# Tuning the volume per atom of ZnCdCl4 (C2/m) by biaxial strain in the (100) plane

This entry tracks a search for the biaxial strain in the (100) plane that brings the volume per atom of ZnCdCl4 (C2/m) to 22.7 Å³, within 0.1 Å³, using PBE+D3(BJ) calculations in VASP 6.6.1. Calculations are available only at the following settings: -1.2, 0, +1.2 and +2.4 %.

At 0 %, the starting point, the result is 23.1 Å³. The value so far is too high. Since stretching a crystal usually gives it more volume, the next setting to try is -1.2 %, which gives 22.8 Å³. That meets the target within the tolerance, which ends the search after two runs.